**Searching crystals that contain tin for one with the wanted density**

My goal was to find, among 12 crystals that contain tin, one whose density comes to 4.076 g/cm³ within 0.200 g/cm³. I ran PBEsol calculations in the unnamed code for one candidate at a time.

The table below gives the mean atomic mass of each candidate, known before the search.

| candidate | mean atomic mass (u) |
|---|---|
| Ge3Sn (P6_3mc) | 84.1 |
| Si4SnC5 (I-4) | 29.1 |
| CdSnO3 (R32) | 55.8 |
| Si5Sn2Pb (Cmm2) | 73.1 |
| Y4Pt4GeSn3 (P-43m) | 130.4 |
| Ge2SnTe3 (P-3m1) | 107.8 |
| Ge5Sn7 (Cm) | 99.5 |
| Zr2SnPbO6 (P4/mmm) | 60.4 |
| SiGe2Sn (P3m1) | 73.0 |
| SiGe3Sn4O16 (Immm) | 40.7 |
| Mg3Al2SnO8 (Cm) | 26.7 |
| CoCuAgSn (R3m) | 87.3 |

Earlier results for crystals that contain tin show that those with a higher mean atomic mass mostly have a higher density, so I used that to guide my choice.

I started with Si4SnC5, whose density came out at 4.295 g/cm³.

That was too high. I tried Mg3Al2SnO8 next, with a mean atomic mass of 26.7 u, which is lower, and found 4.136 g/cm³.

So this one fits, and I did not need to look further.